Calculations with PBEsol, carried out in VASP, are used to find the share of In replaced by Al at which InP (zinc blende) has a longitudinal speed of sound of 4.69 km/s, to within 0.20 km/s. At settings other than 0, 25, 50, 75 and 100 %, no runs could be done.

The calculation at 100 % serves as a starting point and gives 7.94 km/s. Since the search began at an end of the range and the result there is too high, only one side of the range is left to examine. The calculation at 75 % gives 6.67 km/s. A linear estimate from the last two results places the target near 36 %. The run is made at 25 %, the closest available setting, and yields 5.26 km/s. A straight line fitted through the two latest points meets the target near 5 %. The closest setting available, 0 %, yields 4.78 km/s. The deviation from the target is now within the tolerance, and the search is concluded.